At which pressure does the mean nearest-neighbour distance of ZrNi2Si2 (I4/mmm) come to 2.355 Å, within 0.001 Å? Calculations with WC in SIESTA 5.4.2 are used to answer this. Only the settings 0, 2.5, 5 and 7.5 GPa were available for the runs.

A first run is made at 0 GPa and gives 2.383 Å. It is known that pressure usually brings the atoms closer together. With the current value too high, this points to 2.5 GPa, and the result there is 2.373 Å. According to a straight line through the two latest runs, the target should be met near 7.0 GPa. The nearest setting, 7.5 GPa, gives 2.355 Å. With this value inside the tolerance, the search stops after three runs.